Take 10 crystals that contain sodium. We're looking for an effective hole mass of 0.318 mₑ, to within 0.040 mₑ. We compute one candidate at a time, with MS2 in GPAW 26.7.0.

Each candidate has a known band gap from earlier calculations. They are listed below.

```json
[
  {"candidate": "Na2Te", "structure": "antifluorite", "band gap (eV)": 2.686},
  {"candidate": "Na2LiInP2", "structure": "P-4m2", "band gap (eV)": 0.958},
  {"candidate": "Na2HI", "structure": "P4/mmm", "band gap (eV)": 3.388},
  {"candidate": "Na3Sb", "structure": "Fm-3m", "band gap (eV)": 1.009},
  {"candidate": "NaBr", "structure": "rock salt", "band gap (eV)": 5.000},
  {"candidate": "NaCl", "structure": "rock salt", "band gap (eV)": 5.964},
  {"candidate": "NaLi2P", "structure": "Heusler", "band gap (eV)": 1.922},
  {"candidate": "NaH", "structure": "rock salt", "band gap (eV)": 4.320},
  {"candidate": "NaLi2As", "structure": "Heusler", "band gap (eV)": 1.503},
  {"candidate": "NaI", "structure": "rock salt", "band gap (eV)": 4.488}
]
```

We look at earlier results for crystals that contain sodium. Those with a larger band gap mostly show a larger effective hole mass. So we choose with that in mind.

Start with Na2Te. It comes out at 0.737 mₑ. That's above the target. We go for a smaller band gap: Na3Sb, with 1.009 eV. Result: 0.260 mₑ. That's below the target. We go for a larger band gap: NaLi2As, with 1.503 eV. Result: 0.323 mₑ. This crystal fits. The search ends here.